Search over share of Ta replaced by Ti for a given volume per atom of TaC (rock salt)

At which share of Ta replaced by Ti does the volume per atom of TaC (rock salt) come to 10.989 Å³, within 0.050 Å³? Calculations with PBEsol in VASP are used to answer this. Results can be obtained for 0, 25, 50, 75 and 100 %, and for no setting in between or beyond.

Starting at 100 %, the result is 9.902 Å³. Starting from an extreme setting gave a value that is too low. That leaves settings on one side only, and the next run, with 75 %, gives 10.207 Å³. The linear estimate from the last two runs is about 11 %. The closest setting that can be run is 0 %, and it gives 10.966 Å³. The value falls inside the tolerance, which ends the search.